**Pressure as a control on the mean nearest-neighbour distance of KNaO (half-Heusler)**

For KNaO (half-Heusler), we search for the pressure that yields a mean nearest-neighbour distance of 2.41 Å within 0.01 Å, running PBE+D3(BJ) calculations in CP2K. We restrict the runs to 0, 5, 10, 15 and 20 GPa, and no intermediate settings are computed.

Starting at 5 GPa, we find 2.51 Å.

The current result is too high, and pressure usually brings the atoms closer together. The next run therefore uses 10 GPa and yields 2.45 Å.

Drawing a straight line through the two latest results puts the target near 13.3 GPa. At 15 GPa, the closest setting on offer, the result is 2.41 Å.

This meets the target of 2.41 Å within the tolerance, so no further runs are needed.